Screening crystals of space group Fm-3m for a target formation energy

This entry records a search among 13 crystals of space group Fm-3m for one with a formation energy of -3.1405 eV/atom, within 0.0600 eV/atom. Candidates are calculated one after another with PBE, using VASP. Earlier calculations give the following mean nearest-neighbour distance for the candidates:

```
candidate  mean nearest-neighbour distance (Å)
K2FeAgF6                                  2.23
CaLaTa2O6                                 2.19
BaNb2PbO6                                 2.22
TaFePb2O6                                 2.18
K2GaAgF6                                  2.21
SrCaTi2O6                                 2.12
ZrVF6                                     2.04
Cs2AgPdF6                                 2.34
NaAu3                                     2.90
Ba2CaMoO6                                 2.18
ZrTiGe2O6                                 2.13
TiTl2AgF6                                 2.25
Ba2NaReO6                                 2.15
```

In earlier results for crystals of space group Fm-3m, those with a larger mean nearest-neighbour distance have mostly had a higher formation energy. This trend, which holds for crystals of space group Fm-3m, is used to guide the choice.

The first candidate is TiTl2AgF6, with a formation energy of -2.2662 eV/atom. Too high, so ZrVF6 is chosen next for its smaller mean nearest-neighbour distance of 2.04 Å. Its result is -3.3119 eV/atom. The last two results, joined by a straight line, reach the target at a mean nearest-neighbour distance of approximately 2.07 Å. The next candidate is therefore SrCaTi2O6 (2.12 Å), giving -3.1299 eV/atom. This crystal is therefore the one that was looked for, and no further candidates need checking.